Calculations with the unnamed plane-wave code at the HSE06 level are employed to determine the pressure at which the band gap of La2ScInO6 (P2_1/c) equals 5.649 eV within 0.020 eV. In practice this question can only be addressed at 0, 3, 6 and 9 GPa, since these are the only settings at which runs are possible.

Starting at 0 GPa, one obtains 5.243 eV. A value that is too low at the very end of the range leaves only the settings on one side to be tried, and the search accordingly moved to 3 GPa, where the result was 5.391 eV. Linear estimation from the two most recent results places the target near 8.2 GPa. The closest setting on offer is 9 GPa, where the result is 5.654 eV. As this result falls within the tolerance around the target of 5.649 eV, the search stopped at this point.